The band gap of LiNbO3 (R3c) is to be brought to 3.48 eV, within 0.01 eV, by choosing the shear strain between [1-100] and [0001]. PBE calculations in Quantum ESPRESSO are used. Runs can be made at 0, +2.25, +4.5 and +6.75 % only.

A first calculation at +4.5 % yields 3.41 eV. This is too low. One run does not show which way to go. A second run is made at +2.25 %. It gives 3.48 eV. The value is within the tolerance of the target, so the search stopped.